There are 11 crystals of three elements to choose from. We look for one with an elastic constant C11 of 88.94 GPa, within 7.00 GPa. The elastic constant C11 is calculated with LDA in CP2K 2026.2, one candidate at a time. The table below lists the volume per atom of each candidate from earlier calculations.

```
candidate	structure	volume per atom (Å³)
Pb2TeS	R-3m	28.1
AlIn2Bi3	P3m1	34.6
Hg4TeSe3	P3m1	29.6
YInN2	P4/mmm	13.3
Zn5Te2S3	R3m	22.0
PTeI	P3m1	28.4
Ca3PCl3	Pm-3m	24.7
Ca3MgO4	P4/mmm	12.4
GeBi2I2	R-3m	32.5
BiClO	P4/nmm	18.0
ZnHgSe2	P6_3mc	24.8
```

The choice is guided by earlier results for crystals of three elements. In those, the volume per atom and the elastic constant C11 mostly move in opposite directions. A larger volume per atom therefore points to a lower elastic constant C11.

The first calculation is for Hg4TeSe3. It gives 72.35 GPa. The last result is too low. We therefore try Pb2TeS, whose volume per atom of 28.1 Å³ is smaller. This gives 98.94 GPa. The last two results give a linear estimate. The target should lie at a volume per atom of about 28.7 Å³. Among those left, PTeI is closest at 28.4 Å³. It yields 87.61 GPa. The result is close enough to the target. This crystal is the answer.